Crystals that contain gallium: selection by band gap

The search covers 12 crystals that contain gallium and seeks a band gap of 0.903 eV, within 0.100 eV. Each step is one HSE06 calculation in VASP 6.6.1. All calculations use structures relaxed earlier with r2SCAN.

Each candidate's mean atomic mass, known in advance, is given below.

```
candidate         mean atomic mass (u)
GaIn4As5 (R3m)                    90.4
Al5Ga3Sb8 (Cm)                    82.4
AlGaInN3 (I4mm)                   42.3
GaN (R3m)                         41.9
GaIn2Sb3 (P3m1)                  110.8
GaIn3P4 (P-43m)                   67.3
Ga2InN3 (R3)                      49.4
Al3GaO6 (R3)                      24.7
GaIr (Pnma)                      131.0
AlGa4Sb5 (Imm2)                   91.5
Al2Ga3InN6 (R3)                   38.5
AlGa3In2As6 (Cm)                  76.3
```

The choice uses a trend from earlier results for crystals that contain gallium: where the mean atomic mass is higher, the band gap is mostly smaller. Starting with GaIn3P4, the calculation gives 1.599 eV. Too high, so next a crystal with a higher mean atomic mass: AlGa3In2As6, at 76.3 u. It gives 0.909 eV. This crystal meets the target 0.903 eV, and the search ends.